To identify which of 9 crystals that contain indium has a volume per atom of 22.534 Å³ within 0.800 Å³, we compute the volume per atom of individual candidates sequentially with PBE in VASP 6.6.1.

For every candidate, the mean atomic mass is available beforehand and is summarized in the table.

| candidate | mean atomic mass (u) |
|---|---|
| In2BrCl (P4/mmm) | 86 |
| In2TeS (P4/mmm) | 97 |
| Ga3InN4 (P-43m) | 48 |
| Al3Ga2InN6 (Cm) | 35 |
| AlIn5Sb4As2 (P3m1) | 103 |
| Ga7InAs7P (Cm) | 72 |
| AlIn3P4 (Pmm2) | 62 |
| ScAlGa4In2O12 (P1) | 39 |
| Ga3InSb4 (R3m) | 101 |

For crystals that contain indium, prior data suggest that the mean atomic mass and the volume per atom rise together: a higher mean atomic mass mostly coincides with a larger volume per atom. This relation is used to guide the search.

The first candidate is In2BrCl, with a calculated volume per atom of 30.296 Å³.

This result is too high, so a crystal with a lower mean atomic mass is chosen next: AlIn3P4, with a mean atomic mass of 62 u. It gives 24.877 Å³.

A linear estimate from the two most recent results suggests a mean atomic mass of approximately 52 u. The nearest remaining candidate is Ga3InN4, with 48 u, which yields 12.773 Å³.

The search ends without a crystal meeting the target of 22.534 Å³. Given the computed values and the selection rule, a suitable crystal should have a mean atomic mass in the range 48 u to 62 u, yet no untried candidate lies in that range. The nearest value, 24.877 Å³, was obtained for AlIn3P4.